**Crystals of three elements with a given longitudinal speed of sound**

Among 12 crystals of three elements, one with a longitudinal speed of sound of 7.07 km/s within 0.10 km/s is sought. PBEsol calculations in VASP 6.6.1 treat one candidate at a time.

For each candidate, the volume per atom is known from earlier calculations:

```
candidate,structure,volume per atom (Å³)
Y3CdN,Pm-3m,21.67
AlGaO3,cubic perovskite,9.61
Ca2AsH,P4/mmm,21.30
Li8SeO3,Pm-3m,10.29
B2AsN,P-4m2,9.45
WMo3N4,P-3m1,9.84
Sc2CS,P3m1,19.45
YAlGe,I4_1md,20.39
Li7NbO6,R3,9.15
NaScF4,R-3m,12.11
InCuSe2,I-42d,24.13
TiTaAl6,Cmmm,15.59
```

Among crystals of three elements, a larger volume per atom has mostly gone with a lower longitudinal speed of sound in earlier results. The choice of the next candidate relies on this, within crystals of three elements only.

The first candidate is Sc2CS, with a longitudinal speed of sound of 6.19 km/s.

This is too low, so a crystal with a smaller volume per atom is next: TiTaAl6, with 15.59 Å³. It gives 7.10 km/s.

This crystal is the one that was looked for. No further candidates are checked.